From a set of 17 crystals of space group P-6m2 that contain cobalt, a crystal with a volume per atom of 13.16 Å³, within 0.30 Å³, is to be found by successive PBEsol calculations with VASP. The mean atomic mass of each candidate, known beforehand, is listed below.

```
candidate,mean atomic mass (u)
KIn9CoNi,99
CoIrRu2,113
Fe2CoNi,57
Co3Ag,71
ZrCo6NiGe5,67
FeCo4Ni3,58
CoAu2Sn,143
Co2Ni2SiGe,56
NbCo6W,79
CoW6Mo,157
CoRu2Mo,89
DyFeCo4,76
TaCo4Mo,85
TiTaCo6,73
InCo3NiCu3,68
ZrCo6Si2Ge4,61
TiCo6Si3Ge3,54
```

Candidates are selected on the basis that, for crystals of space group P-6m2 that contain cobalt, earlier results mostly link a higher mean atomic mass with a larger volume per atom.

The first candidate, KIn9CoNi, yields a volume per atom of 23.17 Å³. A lower mean atomic mass is sought next because the value is too high, and Co2Ni2SiGe, with a mean atomic mass of 56 u, gives 10.85 Å³. A higher mean atomic mass is sought next because the value is too low, and DyFeCo4, with a mean atomic mass of 76 u, gives 13.14 Å³. This result is within the tolerance, so this crystal was identified as the one sought.